**Biaxial strain in the (010) plane and the volume per atom of BaSrSi4 (P2/m)**

At which biaxial strain in the (010) plane does the volume per atom of BaSrSi4 (P2/m) reach 25.032 Å³, within 0.040 Å³? We answer this with PET-MAD-S 1.6 calculations in UPET 0.3.1. Only the settings -0.75, 0, +0.75 and +1.5 % are available for runs.

The first run, at −0.75 %, gives 24.282 Å³. The current result is too low, and stretching a crystal usually gives it more volume. The search therefore moves to +0.75 % and obtains 24.771 Å³.

A straight line through the last two runs reaches the target at about +1.55 %. The nearest available setting is +1.5 %, which gives 25.034 Å³. That is close enough to the target of 25.032 Å³, and no further runs are needed.